Calculations with PET-MAD-S 1.6 in UPET were run for Hf2GeSnO8 (Cmmm) to find the biaxial strain in the (010) plane giving a volume per atom of 11.751 Å³, within 0.030 Å³. The available settings were -1.5, -0.75, 0, +0.75 and +1.5 %, and no runs were made at other values.

The first run, at 0 %, gave 11.598 Å³.

Because stretching a crystal usually gives it more volume, a value that was too low pointed towards +0.75 %. The run at +0.75 % gave 11.751 Å³. This met the requirement, and no further runs were made.